Mean nearest-neighbour distance of TaWMo2Si8 (Cmm2) as a function of pressure

The target is a mean nearest-neighbour distance of 2.6227 Å for TaWMo2Si8 (Cmm2), within 0.0010 Å. I varied the pressure and calculated each setting with PBE+rVV10L in VASP. At the moment the only settings I can compute are 0, 1.5, 3 and 6 GPa.

The first run, at 6 GPa, gives 2.5997 Å. Right now the value is too low. Since pressure usually brings the atoms closer together, I moved to 3 GPa. The value there is 2.6108 Å. A straight line through the last two runs reaches the target at about −0.2 GPa. The nearest available setting is 0 GPa, which gives 2.6223 Å. That result meets the target within the tolerance. No further runs are needed.